The aim is to find, among 10 crystals of space group Fm-3m, a crystal whose mean nearest-neighbour distance is 2.8985 Å to within 0.0300 Å. Candidates are calculated one after another using PET-OMat-S in UPET.

For all candidates, the mean atomic mass is available in advance, as follows.

```
candidate	mean atomic mass (u)
TiTl2AgF6	68
Cs2AuSbCl6	80
Ba2MgWO6	58
Li3Ag	32
Cs3ScCl6	66
YCd3	107
Ca2NiMoO6	33
Sc6InSnC2	53
ZrCoF6	33
Fe3Co	57
```

Previous calculations on crystals of space group Fm-3m show that a larger mean nearest-neighbour distance is mostly found together with a higher mean atomic mass. The next candidate is chosen with this in mind.

1. The first result, for YCd3, is 3.1154 Å.
2. The result is too high, so a crystal with a lower mean atomic mass is taken next: Cs2AuSbCl6, with a mean atomic mass of 80 u. It gives 2.9116 Å.

Since the value is sufficiently close to the target of 2.8985 Å, this is the crystal that was being looked for. The search required two runs.